This search targets a Young's modulus of 409 GPa, within 1 GPa, for TaC (rock salt). The variable is the pressure, and PET-OMAD-S calculations in UPET 0.3.1 supply each value. We restrict the runs to 0, 2.5, 5 and 7.5 GPa, and no intermediate settings are computed.

A first run at 0 GPa returns 401 GPa. The initial run, at the extreme setting, undershoots. Since nothing lies further out, the search continues inward with 5 GPa, which returns 416 GPa.

Drawing a straight line through the two latest results puts the target near 2.7 GPa. At 2.5 GPa, the closest setting on offer, the result is 409 GPa. With this result inside the tolerance, the search concludes.